Exercise: find the biaxial strain in the (001) plane for which the mean nearest-neighbour distance of Ta2Nb2V2C5N (Pm) equals 2.072 Å to within 0.001 Å. We use PBEsol, as implemented in VASP. Only the settings -2, -1, 0, +1 and +2 % are available for the calculations.

We begin at 0 %. The result is 2.078 Å. The value so far is too high. We know that stretching a crystal usually moves its atoms apart. This tells us which side to search. The next setting is -1 %, and it gives 2.072 Å. This lies within the tolerance, so we are done.